## Finding the right pressure for a chosen longitudinal speed of sound in GaP (zinc blende)

We set out to find which pressure gives GaP (zinc blende) a longitudinal speed of sound of 6.532 km/s, within 0.020 km/s, by calculating with PBEsol in VASP. Any answer has to come from a short list, since runs are available at 0, 2, 4 and 8 GPa and nowhere in between.

The first run, at 0 GPa, gives 6.136 km/s.
The search began at an extreme setting, and the result came out too low. That leaves settings on one side only. Trying 4 GPa next gives 6.357 km/s.
Drawing a straight line through the two most recent results puts the target near 7.2 GPa. We run at 8 GPa, the closest setting on offer, and get 6.536 km/s.
Close enough to the target of 6.532 km/s, that result ends the search.